We search 13 films that contain aluminium for a minimum direct gap of 1.71 eV within 0.06 eV, calculating each candidate separately with r2SCAN in GPAW. The table below shows the mean nearest-neighbour distance of each candidate, as found in earlier calculations.

| candidate | crystal structure | film | mean nearest-neighbour distance (Å) |
|---|---|---|---|
| Al2GaAs3(11-20) | P3m1 | 4.0 Å | 2.39 |
| AlN(110) | zinc blende | 6.2 Å | 1.82 |
| AlAs(11-20) | wurtzite | 6.0 Å | 2.43 |
| AlGeP(11-20) | P3m1 | 3.9 Å | 2.31 |
| Al2BAsP2(100) | Imm2 | 3.7 Å | 2.06 |
| AlIn2As3(100) | I-4m2 | 8.4 Å | 2.54 |
| AlP(110) | zinc blende | 7.8 Å | 2.33 |
| AlGa2As3(11-20) | P3m1 | 8.0 Å | 2.44 |
| AlAgO2(010) | Pna2_1 | 10.3 Å | 1.88 |
| Al2PN(11-20) | P3m1 | 5.2 Å | 1.96 |
| Al2InAs3(11-20) | P3m1 | 6.2 Å | 2.47 |
| NaAlGe(100) | P4/nmm | 12.4 Å | 2.74 |
| GaAlAs2(11-20) | P3m1 | 12.0 Å | 2.43 |

In earlier results, films that contain aluminium whose mean nearest-neighbour distance is larger mostly show a minimum direct gap that is smaller. The choice of candidates relies on this.

First, we calculate AlN(110) and obtain 3.25 eV. The result exceeds the target. We pick AlAs(11-20), with a larger mean nearest-neighbour distance of 2.43 Å, and obtain 1.70 eV. With this result inside the tolerance, the search is complete.